# Setting the change in volume per atom of TlPbI2Br (Pmmm) through the pressure

The question here is at which pressure the change in volume per atom of TlPbI2Br (Pmmm) reaches −2.47 %, within 0.30 %. I answered it with PBEsol calculations in VASP. I should say that runs are possible at 0.5, 1, 1.5 and 2 GPa and at nothing in between.

The first run was at 1.5 GPa, with a result of −6.91 %. That is too low, and from one run alone it isn't clear which way to go, so the second run was at 2 GPa. It gave −8.69 %. The linear estimate from the two latest runs is about 0.25 GPa. At 0.5 GPa, the nearest setting available, the result was −2.65 %. That meets the target within the tolerance, so there was no need to go further. In all, the search used three runs.